# Target lattice parameter c of GeBiSb3S7 (P3m1): scan in pressure

Target: lattice parameter c of GeBiSb3S7 (P3m1) equal to 21.49 Å (tolerance 0.03 Å). Varied: pressure. Method: rVV10, the unnamed code. Runs exist for 0, 0.5, 1 and 2 GPa only. Other settings are not covered.

At 0 GPa, the first calculation yields 21.67 Å.

The current value is too high. Since pressure usually shortens the lattice parameters, the next setting is 0.5 GPa, which gives 21.51 Å. The result matches 21.49 Å within the tolerance. The search ends after two runs.